Let's find a crystal among 10 films that contain arsenic whose work function is 4.622 eV, within 0.070 eV. We run Quantum ESPRESSO with PBE on one candidate at a time. Earlier calculations give us the mean nearest-neighbour distance of every candidate, as listed here:

| candidate | crystal structure | film | mean nearest-neighbour distance (Å) |
|---|---|---|---|
| LiFeAs(100) | P4/nmm | 5.7 Å | 2.421 |
| LaAs(001) | rock salt | 9.3 Å | 3.043 |
| B4AsPN2(11-20) | R3m | 4.5 Å | 1.624 |
| LaPd2As2(100) | I4/mmm | 6.5 Å | 2.650 |
| La2Au2SnAs(11-20) | P-6m2 | 9.4 Å | 2.825 |
| Cs2ZrAsP(010) | Immm | 8.0 Å | 2.961 |
| BaNiCuAs2(100) | I-4m2 | 6.3 Å | 2.546 |
| BaYAs(100) | I4/mmm | 8.9 Å | 3.089 |
| MnNiAs(110) | half-Heusler | 8.0 Å | 2.397 |
| LaZn2InAs(100) | P4/nmm | 4.7 Å | 2.799 |

We can use a trend from earlier results: among films that contain arsenic, when the mean nearest-neighbour distance goes up, the work function mostly goes down. So when the work function should be smaller, we pick a candidate whose mean nearest-neighbour distance is larger.

The first candidate is La2Au2SnAs(11-20), which gives 3.754 eV. As the result falls short of the target, MnNiAs(110), with a smaller mean nearest-neighbour distance of 2.397 Å, is calculated next and gives 4.320 eV. With the value below the target, B4AsPN2(11-20) is tried next for its smaller mean nearest-neighbour distance of 1.624 Å. The result is 5.274 eV. One thing to write down before we move on: this search finished without a hit. The rule we searched by and the numbers so far both point to a mean nearest-neighbour distance between 1.624 Å and 2.397 Å, yet none of the candidates left untried has one in that range. Of everything we ran, MnNiAs(110) came closest, at 4.320 eV.